Calculations with CP2K 2026.2 at the PBEsol level were carried out candidate by candidate to find which of 14 crystals of space group Amm2 has a density of 3.799 g/cm³ within 0.400 g/cm³. The previously known mean atomic masses of the candidates are collected in the following table.

| candidate | mean atomic mass (u) |
|---|---|
| ScPt2W | 154.74 |
| YNbPt2 | 142.99 |
| AlGa2InP4 | 50.64 |
| LiNbO3 | 29.57 |
| NiIrGe | 107.85 |
| TiPtSi4 | 59.21 |
| HfVSi4 | 56.96 |
| LiNi3Cu3Sn | 61.55 |
| Sr2TiSnO6 | 43.78 |
| BaCdSi2 | 76.48 |
| BaCdSn2 | 121.79 |
| SnPbSb2Cl2O4 | 70.43 |
| Sr2TiPbO6 | 52.63 |
| WPN3 | 51.37 |

In earlier results for crystals of space group Amm2, crystals with a higher mean atomic mass mostly had a higher density as well, which guides the selection here.

For the first candidate, HfVSi4, the calculation gives 6.559 g/cm³. As the result is too high, LiNbO3 was taken next because of its lower mean atomic mass, 29.57 u, and it gives 3.944 g/cm³. This crystal is therefore the one that was looked for, and the search ends after two runs.